For ZrTiPb2O6 (Amm2), the biaxial strain in the (001) plane is sought at which the mean nearest-neighbour distance equals 2.0302 Å to within 0.0004 Å. Each run uses PBE in VASP. The available settings are limited to -2.25, -1.5, -0.75 and 0 %.

We start at 0 %, which gives 2.0387 Å. The value so far is too high. Since stretching a crystal usually moves its atoms apart, the next setting is −0.75 %, which gives 2.0350 Å. Drawing a straight line through the last two results gives about −1.72 % for the target. We use −1.5 %, the nearest available setting, and obtain 2.0322 Å. From a linear estimate through the last two points, the target lies at about −2.04 %. The run at the nearest available setting, −2.25 %, gives 2.0303 Å. This run is within the tolerance, and the search concludes after four runs.